The task in this entry is to find, among 15 crystals of space group Pm that contain phosphorus, one whose band gap is 1.638 eV within 0.060 eV. Each candidate is calculated separately with PBE0@PBE in GPAW 26.7.0. The structures used here had been relaxed beforehand with PBEsol, not with the method of the calculations themselves.

The table below gives the known mean atomic mass of all candidates.

| candidate | mean atomic mass (u) |
|---|---|
| Ga3InAs3P | 72 |
| Ga5InAs3P3 | 65 |
| AlGa3SbAs2P | 67 |
| Al3Ga2InP6 | 43 |
| TaPSe2O2 | 67 |
| AlGaIn6P8 | 65 |
| Al4SbAsP2 | 46 |
| AlInAsP | 62 |
| AlGaIn2As2P2 | 67 |
| AlGa2InAsP3 | 56 |
| Cs2PNO6 | 41 |
| GaIn2BP4 | 54 |
| Al2Ga2As3P | 56 |
| Al3InP4 | 40 |
| Al5GaP6 | 33 |

Earlier results for crystals of space group Pm that contain phosphorus show that those with a higher mean atomic mass mostly have a smaller band gap, and I use this to guide the choice. Al3Ga2InP6 comes first and gives 2.857 eV. To bring the value down I take AlGa2InAsP3, whose mean atomic mass of 56 u is higher. It yields 2.424 eV. Since the result lies above the target, I choose a candidate with a higher mean atomic mass. It is Ga5InAs3P3 (65 u), and the result is 2.158 eV. That is too high, so I turn to a crystal with a higher mean atomic mass: Ga3InAs3P, whose mean atomic mass is 72 u. It gives 1.628 eV. The search is complete after four runs, since this is the crystal sought.